### Interlayer binding energy across a set of sheets that contain tellurium

The aim is to find, among 9 sheets that contain tellurium, one with an interlayer binding energy of 0.190 J/m² within 0.008 J/m². Candidates are calculated one after the other with PET-MAD-S 1.6+D3(BJ) in UPET. The following table gives each candidate with its layer spacing, taken from earlier calculations.

| candidate | form | layer spacing (Å) |
|---|---|---|
| As2Te2S | turned 180°, Te over S | 9.81 |
| Sb2TeSe2 | turned 180°, Se over Se | 9.96 |
| BiSbTeSe2 | parallel, Se over Te | 9.86 |
| ScSbTeSe2 | parallel, Te over Sb | 9.88 |
| GaInTe2 | turned 180°, Te over a hollow | 8.52 |
| Sc2Te2Se | turned 180°, Te over Se | 10.56 |
| Bi2Te2Se | parallel, Te over Te | 11.24 |
| MoTeSe | parallel, Se over Te | 7.28 |
| WTeSe | turned 180°, Te over a hollow | 6.84 |

For sheets that contain tellurium, earlier results indicate that the interlayer binding energy is mostly lower where the layer spacing is larger. The choice of candidates follows this. We start with GaInTe2, which gives 0.271 J/m². The result exceeds the target. The next candidate therefore has a larger layer spacing: Sb2TeSe2 (9.96 Å), which gives 0.340 J/m². Against the rule of thumb, the value for Sb2TeSe2 departs from the target. The layer spacing is therefore only a partial guide, and the search continues. Being above the target, this calls for a larger layer spacing. Bi2Te2Se, at 11.24 Å, gives 0.184 J/m². This crystal meets the target of 0.190 J/m² within the tolerance, and the search stops.